Goal: find the share of Ca replaced by Sr that gives Ca2ZnN2 (I4/mmm) a volume per atom of 18.70 Å³, to within 0.20 Å³. Method: MACE-MPA-0 in MACE. Runs are possible only at 0, 25, 50, 75 and 100 %.

The search begins at 100 %, where the value is 19.41 Å³. The first run used the setting at one end of the range, and its value came out too high. Only settings on one side remain, so 50 % is next. It gives 17.91 Å³. A straight line through the last two runs reaches the target at about 76 %. The nearest available setting is 75 %. It gives 18.69 Å³. This is within the tolerance. The search ends after three runs.